## Finding the strain along [100] under uniaxial stress that gives Fe9PtSn2 (Cmmm) a prescribed density

At what strain along [100] under uniaxial stress does the density of Fe9PtSn2 (Cmmm) come to 9.948 g/cm³? A result within 0.007 g/cm³ is accepted, and each run is made with PBEsol in GPAW. Calculations can be carried out at the following settings only: 0, +1.2, +2.4 and +3.6 %.

A starting value of 10.013 g/cm³ is obtained at 0 %. It is known that stretching a crystal usually lowers its density. With the current value too high, the setting is therefore moved to +2.4 %, and 9.930 g/cm³ is obtained. The target is bracketed by the runs at 0 % and +2.4 %. At +1.2 %, which lies in between, a value of 9.963 g/cm³ is obtained. The search is ended without success. Although 9.948 g/cm³ is bracketed by the results for +1.2 % and +2.4 %, both lie outside the tolerance. The best available setting is +1.2 %, with 9.963 g/cm³, while interpolation suggests that the target would be reached at about +1.7 %.